Calculations with rigid-ion Morse in LAMMPS are used to answer one question: at which pressure does GeO2 (rutile) reach a volume per atom of 9.16 Å³, within 0.02 Å³? Not every setting can be computed. The runs are limited to 0, 4, 8 and 16 GPa.

The search begins at 0 GPa, and this run gives 9.40 Å³. Here the result is too high. Since pressure lowers the volume per atom, we can tell where to look rather than guess. The next run uses 8 GPa, and it yields 9.16 Å³. That value is near enough to the target, so we stop after two runs.